Question: at which pressure does the lattice parameter a of ZnSnSb2 (I-42d) reach 6.13 Å, within 0.01 Å? We answer this with PBEsol calculations in VASP. The list of possible settings is fixed: 0, 1, 2 and 4 GPa. Runs at other settings are not possible.

At 0 GPa, the first calculation gives 6.28 Å.
So far the result is too high. From physics, pressure usually shortens the lattice parameters. The next setting is chosen on the side this points to. 2 GPa gives 6.20 Å.
A straight line through the last two points hits the target near 3.8 GPa. Running at 4 GPa, the closest setting, gives 6.13 Å.
The target is met at 4 GPa, which gives 6.13 Å. The search took three runs.